The task is to find, among 13 crystals of four elements, one with a shear modulus of 104.6 GPa ± 4.0 GPa. Candidates are calculated one by one with SevenNet-0 in SevenNet. The mean nearest-neighbour distance of each candidate is known from earlier calculations. The table lists it.

| candidate | structure | mean nearest-neighbour distance (Å) |
|---|---|---|
| MgZn2CdO4 | Ima2 | 2.0071 |
| Zr2HfCN2 | P-3m1 | 2.2856 |
| Fe2Ni4CuPt | P2/m | 2.4732 |
| ZrHf2TiSi4 | Pm | 2.5655 |
| Hf3TiC3N | R3m | 2.2547 |
| HfTa2W4N7 | C2/m | 2.1217 |
| Cd5HgSe2S4 | P3m1 | 2.5949 |
| Cd2Pb3Te2Se3 | C2/m | 2.9186 |
| Ga6Sb2AsP3 | Pm | 2.4332 |
| ZnAlFe2Co4 | P4/mmm | 2.4779 |
| SiGe2SnO8 | Immm | 1.8653 |
| Zr4AlGaC2 | P-6m2 | 2.4877 |
| ScAlGa2O6 | R-3 | 1.9429 |

The candidates are crystals of four elements. In earlier results for such crystals, a larger mean nearest-neighbour distance mostly went with a lower shear modulus. This rule guides the search.

The first candidate is Zr4AlGaC2. Its shear modulus comes out at 43.5 GPa. The result lies below the target. Next is MgZn2CdO4, with a smaller mean nearest-neighbour distance of 2.0071 Å. It gives 28.8 GPa. The rule of thumb fails for MgZn2CdO4, since the result moved away from the target. More than the mean nearest-neighbour distance plays a role. The search goes on. Since the result was below the target, we moved to a smaller mean nearest-neighbour distance and took SiGe2SnO8 (1.8653 Å), which gave 103.3 GPa. Its value meets the target of 104.6 GPa. This is the crystal that was looked for.